Pressure and the density of Ag (fcc)

This part of the data set records a search for the pressure that brings the density of Ag (fcc) to 10.96 g/cm³, to within 0.03 g/cm³, using calculations with MEAM in LAMMPS 22 Jul 2025. Calculations in this data set can be run only at 0, 1.5, 3 and 4.5 GPa, and no intermediate settings are available.

The first run, at 3 GPa, gives 10.88 g/cm³. The value so far was too low, and since pressure raises the density, the search moved to 4.5 GPa, which gave 11.01 g/cm³. No available setting gives a result within the tolerance of the target. The two neighbouring settings 3 GPa and 4.5 GPa bracket 10.96 g/cm³, and the closer of them, 4.5 GPa, gives 11.01 g/cm³. A straight line between their results would reach the target at about 3.9 GPa.